The aim is to find, among 9 lanthanum-doped crystals, one with a change in volume per atom of 0.514 % to within 0.100 %. Each candidate was calculated in turn with r2SCAN in the unnamed code.

For each candidate, the distance to the site's neighbours from earlier calculations is as follows:

| candidate | crystal structure | defect | mean distance to neighbours (Å) |
|---|---|---|---|
| YP | rock salt | La-doped, cell of 32 atoms | 2.915 |
| BaZrO3 | I4/mcm | La-doped, cell of 30 atoms | 2.337 |
| Th5Bi3 | P6_3/mcm | La-doped, cell of 32 atoms | 3.354 |
| Y3TaO7 | Cmcm | La-doped, cell of 44 atoms | 2.547 |
| ThSc3As4 | Pm-3m | La-doped, cell of 32 atoms | 2.857 |
| HfNb3O6 | R-3 | La-doped, cell of 40 atoms | 2.341 |
| ThSbTe | P4/nmm | La-doped, cell of 24 atoms | 3.339 |
| ZrO2 | I4_1/amd | La-doped, cell of 54 atoms | 2.324 |
| Ca5P8 | C2/m | La-doped, cell of 26 atoms | 3.070 |

Going by earlier results for lanthanum-doped crystals, candidates with a larger distance to the site's neighbours should mostly have a smaller change in volume per atom, so the choice is made on that basis.

First up is La-doped YP: its change in volume per atom comes out at 1.399 %. The result is above the target, so we moved to La-doped Ca5P8, whose distance to the site's neighbours is larger at 3.070 Å. It gives 0.604 %. This meets the target of 0.514 %, so it is the crystal in question.